# Finding the biaxial strain in its plane that gives WSeS (single layer) the wanted minimum direct gap

The question addressed here is at which biaxial strain in its plane the minimum direct gap of WSeS (single layer) reaches 1.74 eV, within 0.02 eV, and calculations with GPAW at the PBEsol level are used to answer it. In practice this question can only be addressed at -1.5, -0.75, 0, +0.75 and +1.5 %, since these are the only settings at which runs are possible.

The opening run is made at +1.5 % and returns 1.63 eV. A value that is too low at the very end of the range leaves only the settings on one side to be tried, and the search accordingly moved to +0.75 %, where the result was 1.73 eV. Since this meets the target of 1.74 eV within the tolerance, the search ended here, having required two runs in all.